Calculations with PBE in VASP 6.6.1 determine which pressure brings the lattice parameter a of ScAs (rock salt) to 5.41 Å, within 0.01 Å. The available settings are restricted to 0, 2, 4 and 8 GPa.

The search starts at 8 GPa, which gives 5.34 Å. The current value is too low. Since pressure usually shortens the lattice parameters, the next run moves to 4 GPa, which gives 5.41 Å. This meets the target of 5.41 Å within the tolerance, and the search is complete after two runs.